# Finding the strain along [1-100] under uniaxial stress that gives AlBP2 (P3m1) a chosen density

The density of AlBP2 (P3m1) is to be brought to 2.615 g/cm³, within 0.005 g/cm³, by choosing the strain along [1-100] under uniaxial stress. PBEsol calculations in ABINIT are used. Calculations are available only at -3, -1.5, 0, +1.5 and +3 %.

The search starts at 0 %. This gives 2.625 g/cm³.

So far the value was too high. The search moved to +3 % because stretching a crystal usually lowers its density. This run gave 2.574 g/cm³.

The results at 0 % and +3 % lie on either side of the target. So +1.5 % is tried next. It gives 2.599 g/cm³.

No available setting met the tolerance. The target of 2.615 g/cm³ lies between the results for 0 % and +1.5 %, but neither is close enough. The closer result came from 0 %, with 2.625 g/cm³. A straight line between the two results reaches 2.615 g/cm³ at about +0.6 %.